At what biaxial strain in its plane does BiSbSe3 (single layer) reach a band gap of 0.749 eV, to within 0.010 eV? To find out, we run PBE calculations in GPAW at several settings. You can choose from -1.2, 0, +1.2 and +2.4 %. Other settings cannot be run.

To begin, we calculate at 0 %. The result is 0.648 eV.
That is too low, and one run does not tell us which way to go, so we try +1.2 % next. It gives 0.556 eV.
A linear estimate from the last two runs suggests −1.3 %. The nearest setting on offer is −1.2 %, and it gives 0.750 eV.
This meets the target within the tolerance. The search took three runs in total.